The aim is a volume per atom of 18.960 Å³ (within 0.100 Å³) among 12 crystals that contain tungsten. PBE+D3(BJ) calculations in GPAW treat one candidate at a time.

Known values of mean atomic mass for all candidates are given in the following table.

| candidate | mean atomic mass (u) |
|---|---|
| NbW3SeS7 (P3m1) | 79.0 |
| W2Mo2Se3S5 (P3m1) | 79.7 |
| NbWS4 (Pmma) | 67.5 |
| VW2MoS8 (Pmm2) | 64.3 |
| WO2 (rutile) | 71.9 |
| WMoSe4 (Pmmn) | 99.3 |
| NbW2MoSe8 (P-6m2) | 99.0 |
| Ti2NbWS8 (P-6m2) | 52.4 |
| Ta2W2Se3S5 (P3m1) | 93.9 |
| TaWTe2S2 (P-6m2) | 114.0 |
| VWS4 (P-6m2) | 60.5 |
| TiWSe2S2 (P-6m2) | 75.6 |

Earlier results for crystals that contain tungsten indicate that those with a higher mean atomic mass mostly have a larger volume per atom, which is used to guide the search.

1. The first candidate, W2Mo2Se3S5, gives a volume per atom of 18.199 Å³.
2. Since the value is too low, Ta2W2Se3S5 is tried next, having a higher mean atomic mass of 93.9 u. It yields 18.976 Å³.

Since this agrees with the target of 18.960 Å³, the search ends with this crystal.